## Dependence of the mean nearest-neighbour distance of NiCu3Au2Sn2 (Pm) on biaxial strain in the (001) plane

Calculations with PBE in the unnamed code are used to find the biaxial strain in the (001) plane at which the mean nearest-neighbour distance of NiCu3Au2Sn2 (Pm) is 2.6875 Å, within 0.0007 Å. Runs can be performed at 0, +1.2, +2.4 and +3.6 % and at no other settings.

At +1.2 %, the first calculation yields 2.6894 Å.

The current value is too high. It is known that stretching a crystal usually moves its atoms apart. The search therefore moves to 0 %, which yields 2.6861 Å.

The available settings do not include one that reaches 2.6875 Å within the tolerance. The results for the neighbouring settings 0 % and +1.2 % lie on either side of it, with 0 % the closer at 2.6861 Å. Linear interpolation between these results gives about +0.5 %.